We want the biaxial strain in the (001) plane at which BaFe2As2 (I4/mmm) has a volume per atom of 18.972 Å³. A tolerance of 0.020 Å³ is allowed. The runs use PBEsol in VASP. The available settings are 0, +1, +2 and +3 %. No other values can be run.

First run: 0 %. Result: 18.847 Å³.

We try +1 % next, because the value is too low and stretching a crystal usually gives it more volume. The run gives 18.970 Å³. The tolerance is met, and no further run is needed.